Selection of a crystal by shear modulus from crystals that contain indium

Which of 11 crystals that contain indium has a shear modulus of 28.8 GPa, within 1.0 GPa, is determined with PET-OMAD-S+D3(BJ) in UPET, the shear modulus being calculated for one candidate at a time.

Values of the volume per atom, obtained in earlier calculations, are given for each candidate in the following table.

| candidate | volume per atom (Å³) |
|---|---|
| GaInSb2 (P3m1) | 30.4 |
| YInB2N4 (R3m) | 10.6 |
| YSc2InN4 (Cmmm) | 12.0 |
| Ga4In2AsP5 (Cm) | 21.6 |
| Al4In3As4P3 (R3m) | 23.3 |
| In4GeP2Te (I-42m) | 27.7 |
| AlIn3P4 (Pmm2) | 23.4 |
| In6Sb2As3P (P31m) | 28.7 |
| AlIn2As3 (P3m1) | 25.6 |
| InCuW2O8 (P2) | 11.3 |
| Na4VInO6 (Cm) | 14.3 |

It is known from earlier results for crystals that contain indium that the shear modulus is mostly lower when the volume per atom is larger. The search is directed accordingly.

A shear modulus of 32.4 GPa is obtained for the first candidate, Al4In3As4P3. Since the target has been exceeded, AlIn3P4 is chosen for its larger volume per atom of 23.4 Å³, and it gives 32.2 GPa. The result exceeds the target, and a candidate with a larger volume per atom is therefore chosen, namely In4GeP2Te (27.7 Å³). It yields 21.9 GPa. With a straight line through the last two results, the target is placed at a volume per atom of about 24.8 Å³. Of the candidates left, AlIn2As3 is nearest, at 25.6 Å³, and the result is 27.4 GPa. The search ends without a match. The volume per atom of the wanted crystal is placed between 23.4 Å³ and 25.6 Å³ by the results so far and by the rule that guided the search. None of the candidates not yet tried lies in that range. Closest was AlIn2As3, at 27.4 GPa.